Calculations with PBEsol in ABINIT 10.8.3 serve to determine the pressure at which AlP (zinc blende) reaches a volume per atom of 19.71 Å³, within 0.08 Å³. The accessible settings are limited to 0, 2, 4, 6 and 8 GPa, and no intermediate values can be run.

The first run, at 0 GPa, gives 20.52 Å³. So far the result is too high, and pressure lowers the volume per atom. This points to 2 GPa as the next setting, which yields 20.08 Å³. Using a straight line through the last two runs, the estimate is about 3.7 GPa. The nearest setting, 4 GPa, yields 19.68 Å³. This meets the target of 19.71 Å³ within the tolerance, and no further runs are needed after three runs.